### Which of the crystals of space group P-6m2 has the wanted effective hole mass

We look for an effective hole mass of 1.7 mₑ, within 0.1 mₑ, among 10 crystals of space group P-6m2. Each candidate gets its own rev-vdW-DF2 calculation in VASP.

Earlier calculations give the minimum direct gap for each candidate. The values are listed below.

```
candidate   minimum direct gap (eV)
GaB3P2N2                      0.698
B4AsN3                        0.315
WSeS                          0.938
AlSe                          1.893
WMo3Se8                       1.312
Ge3SnBr8                      2.208
Ge3SnI8                       1.853
WMo3S8                        1.536
La2BeSb2Te                    0.786
WMo3O8                        1.302
```

We rely on a trend seen in crystals of space group P-6m2. There, the effective hole mass is mostly larger when the minimum direct gap is larger. The trend applies only to crystals of space group P-6m2. The first candidate is WMo3S8. Its effective hole mass comes out at 0.8 mₑ. Below target. We move to a larger minimum direct gap and calculate AlSe, at 1.893 eV. This gives 0.4 mₑ. With AlSe, the value went the wrong way. The minimum direct gap alone does not decide the outcome. We go on. Since the result is too low, the next choice is Ge3SnBr8, with a larger minimum direct gap of 2.208 eV. The calculation gives 1.7 mₑ. Its result meets the target of 1.7 mₑ. This crystal is the answer.